In-plane stress of AlGa4N5 (I-4m2) as a function of biaxial strain in the (100) plane: locating a target value

The question addressed here is which biaxial strain in the (100) plane gives AlGa4N5 (I-4m2) an in-plane stress of -6.43 GPa, to within 0.60 GPa. Runs are carried out with PBEsol in SIESTA. Runs may be carried out at -1.5, -0.75, +0.75 and +1.5 %, and at no other settings.

The search begins at +1.5 %, where the value is 5.87 GPa. The value so far is too high. Since more stretching needs more tensile stress, the next setting lies on the side this indicates, and +0.75 % gives 2.97 GPa. A straight line through the last two runs reaches the target at about -1.68 %. The nearest available setting is -1.5 %, which gives -6.12 GPa. The target is reached to within tolerance, and the search ends.